The biaxial strain in the (010) plane is sought at which Mo2TeSe3 (Imm2) has a mean nearest-neighbour distance of 2.5490 Å within 0.0008 Å. Each run is a PET-MAD-S 1.6+D3(BJ) calculation in UPET 0.3.1. The accessible settings are limited to -0.75, 0, +0.75 and +1.5 %.

A first run at +1.5 % yields 2.5659 Å.

With the value too high and given that stretching a crystal usually moves its atoms apart, the next run uses 0 %. It gives 2.5553 Å.

A linear estimate from the last two runs puts the target near −0.89 %. The closest setting available is −0.75 %, which gives 2.5491 Å.

At −0.75 %, 2.5491 Å meets the target of 2.5490 Å, after three runs.